Among 10 crystals that contain lithium, the aim is to find one with a shear modulus of 16.2 GPa, within 1.0 GPa. The shear modulus is calculated with PET-OMat-S in UPET 0.3.1, one candidate at a time.

Earlier calculations give the volume per atom of each candidate. The values are listed below.

| candidate | volume per atom (Å³) |
|---|---|
| LiAlAg2 (Heusler) | 15.91 |
| Li3Mg5 (P3m1) | 21.60 |
| LiY3Mg2Pd2 (R-3m) | 23.95 |
| Li2Ag2Sn2SbAs3 (Fmm2) | 24.87 |
| LiMgSb (P6_3mc) | 24.63 |
| Li2NiAg4Pt (R-3m) | 15.51 |
| Li4In2CoAg (R3m) | 16.32 |
| LiGaS2 (R-3m) | 16.79 |
| LiScTeS (Pmm2) | 22.72 |
| Li2MnCoP2 (P-4m2) | 13.43 |

For crystals that contain lithium, the shear modulus has mostly decreased as the volume per atom increased in earlier results. The choice of the next candidate follows this pattern. The first candidate is Li4In2CoAg. Its shear modulus comes out as 20.9 GPa. The result is above the target. Moving to a larger volume per atom leads to LiGaS2, whose volume per atom is 16.79 Å³. The calculation gives 45.7 GPa. Contrary to the expected trend, LiGaS2 takes the value further from the target. This shows that the volume per atom is not the only factor. The search continues. Since the result is too high, a candidate with a larger volume per atom is chosen. Li2Ag2Sn2SbAs3 has a volume per atom of 24.87 Å³ and gives 17.1 GPa. It meets the target of 16.2 GPa within the tolerance. The search ends after three runs.